Calculations with PBEsol in Quantum ESPRESSO are used to find at which share of Ti replaced by Zr the lattice parameter a of TiSeS (single layer) comes to 3.418 Å, within 0.010 Å. Runs could be performed at 0, 25, 50, 75 and 100 % and at no other settings.

Starting at 75 %, the value obtained is 3.627 Å. This is too high, and one run does not show which way to go, so a second run is made at 50 %. It gives 3.546 Å. Drawing a straight line through the last two results puts the target near 10 %, so the next run is at 0 %, the closest setting available. It gives 3.411 Å. Since this is within the tolerance of the target value, the search was complete after three runs.